Pressure as a control parameter for the density of Cs4HfTiCl12 (R-3m)

The question addressed here is the pressure needed for the density of Cs4HfTiCl12 (R-3m) to reach 4.122 g/cm³ within 0.060 g/cm³. It is answered by PBEsol calculations run in VASP. Calculations are available only at 0, 2, 4 and 8 GPa.

The first run, at 0 GPa, gives 3.643 g/cm³.

It is known that pressure raises the density. Given a result that is too low, the search continued with 2 GPa, which gave 4.087 g/cm³.

The result is close enough to 4.122 g/cm³ to lie within the tolerance, so the search stops here.